At which biaxial strain in the (11-20) plane does the volume per atom of CdS (wurtzite) come to 25.814 Å³, within a tolerance of 0.020 Å³? To answer this, a series of r2SCAN calculations was run in VASP 6.6.1. Calculations are available only at 0, +0.5, +1 and +1.5 %, so the answer can be given only in terms of these settings.

At 0 %, the initial run produces 25.471 Å³. It is established that stretching a crystal usually gives it more volume. As the value found up to this point is too low, the search continued at +1 %, where the calculation gave 25.693 Å³. A linear estimate based on the last two runs puts the target near +1.55 %. Since the closest setting available is +1.5 %, the run is made there, with a result of 25.808 Å³. Since this agrees with the target of 25.814 Å³ within the tolerance, no further runs are needed.

The complete sequence of runs set out above is given in the table below, from the first calculation to the last.

```
strain (%),volume per atom (Å³)
0,25.471
1,25.693
1.5,25.808
```